This search looked for the biaxial strain in the (001) plane that brought the volume per atom of In2Ge2O7 (C2/m) to 13.277 Å³, with a tolerance of 0.030 Å³, using PET-OMat-S in UPET 0.3.1. Only the settings -1.5, 0, +1.5 and +3 % were available for the runs.

Starting at 0 %, the calculated value was 13.488 Å³. Because stretching a crystal usually gives it more volume, a result that was too high indicated which side to search next. The workflow ran −1.5 % and obtained 13.297 Å³. The tolerance was met at this point, and the search ended.